Let's find which of 13 sheets that contain molybdenum reaches an energy above the bulk of 0.497 J/m², within 0.003 J/m². The energy above the bulk of each candidate comes from PBE+D3(BJ) in the unnamed code, one at a time. The table below lists the mean nearest-neighbour distance for every candidate, taken from earlier calculations.

\begin{tabular}{lrr}
\hline
candidate & form & mean nearest-neighbour distance (Å) \\
\hline
ReW2MoS8 & 2 layers & 2.4023 \\
MoTeS & 2 layers & 2.5180 \\
NbMoSe4 & 4 layers & 2.5462 \\
WMoSe4 & 4 layers & 2.5301 \\
WMo3Te6Se2 & single layer & 2.6633 \\
WMoO4 & 5 layers & 2.0298 \\
W2MoSeS5 & 2 layers & 2.4170 \\
TaMoSe4 & single layer & 2.5587 \\
NbMoS4 & 3 layers & 2.4177 \\
Mo3TeSeS4 & 3 layers & 2.4448 \\
ReMo4S10 & single layer & 2.3904 \\
NbWMo2S8 & single layer & 2.4083 \\
NbReMoS6 & 2 layers & 2.4002 \\
\hline
\end{tabular}

Earlier results for sheets that contain molybdenum show that those with a larger mean nearest-neighbour distance mostly have a higher energy above the bulk. That gives us a way to choose the next candidate.

We start with NbReMoS6, and its energy above the bulk comes out at 0.552 J/m². We're over the target, so the next candidate should have a smaller mean nearest-neighbour distance. ReMo4S10 has 2.3904 Å, and it comes out at 0.561 J/m². The rule of thumb doesn't hold for ReMo4S10: the result got further from the target, so other things matter besides the mean nearest-neighbour distance. Since that's too high, we look for a smaller mean nearest-neighbour distance. For WMoO4 the mean nearest-neighbour distance is 2.0298 Å, and the result is 0.495 J/m². So this crystal is the match, and the search ends after three runs.